I looked for the biaxial strain in the (0001) plane at which Si3Ge (P3m1) has a volume per atom of 20.1 Å³, allowing 0.1 Å³ either way, and used r2SCAN in VASP 6.6.1 for every run. Runs can be done at -1.6, -0.8, 0, +0.8 and +1.6 % and at no other setting.

The first run, at 0 %, gave 20.7 Å³. At this point the result was too high. It is known that stretching a crystal usually gives it more volume, and that told me which side to search on. The next setting was -0.8 %, with a result of 20.4 Å³.

A linear estimate from the last two runs points to about -1.60 %. I used -1.6 %, the closest available setting, and it gave 20.1 Å³. Since this lies within the tolerance, no further runs were needed. The search took three runs in total.

The table below lists every run described above, in the order in which I made them.

| strain (%) | volume per atom (Å³) |
|---|---|
| 0 | 20.7 |
| -0.8 | 20.4 |
| -1.6 | 20.1 |